We are given 10 crystals of the CdI2 type and need one with an elastic constant C13 of 11.86 GPa, to within 0.30 GPa. Candidates are calculated one by one using r2SCAN+D3(BJ) in VASP. Earlier calculations give the following values of formation energy for the candidates.

\begin{tabular}{lr}
\hline
candidate & formation energy (eV/atom) \\
\hline
ZrSe2 & -1.58 \\
MgBr2 & -1.91 \\
ZrS2 & -1.87 \\
HfTe2 & -0.99 \\
PtSe2 & -0.45 \\
HfS2 & -1.90 \\
TiTe2 & -0.83 \\
HfSe2 & -1.57 \\
SnSe2 & -0.44 \\
TaS2 & -1.24 \\
\hline
\end{tabular}

Earlier results for crystals of the CdI2 type show that those with a higher formation energy mostly have a higher elastic constant C13. This guides the choice of the next candidate.

For HfSe2, the first candidate, the result is 8.23 GPa.

As the value falls short of the target, the next candidate should have a higher formation energy. This is TaS2, at -1.24 eV/atom, which gives 12.04 GPa.

That result matches the target of 11.86 GPa, and the search stops after two runs.